## The biaxial strain in the (0001) plane at which Ti2Mo2Te7Se (P3m1) reaches a given density

The question here is what biaxial strain in the (0001) plane brings the density of Ti2Mo2Te7Se (P3m1) to 7.263 g/cm³, within 0.010 g/cm³. Runs with LDA in SIESTA are used to find it. Within this data set, results can only be looked up at -2.4, -1.6, -0.8 and 0 %.

The first setting tried is -1.6 %, and the result is 7.292 g/cm³. The value so far is too high. Since stretching a crystal usually lowers its density, the next run uses 0 %, which gives 7.169 g/cm³. With the target somewhere between the results at -1.6 % and 0 %, the next setting is -0.8 %, and the result is 7.237 g/cm³. The search ends without a match. Of the available settings, -1.6 % and -0.8 % are neighbours, and their results fall on either side of 7.263 g/cm³. Neither lies within the tolerance. The nearer one is -0.8 %, at 7.237 g/cm³. Interpolating linearly between them gives about -1.18 % for the target.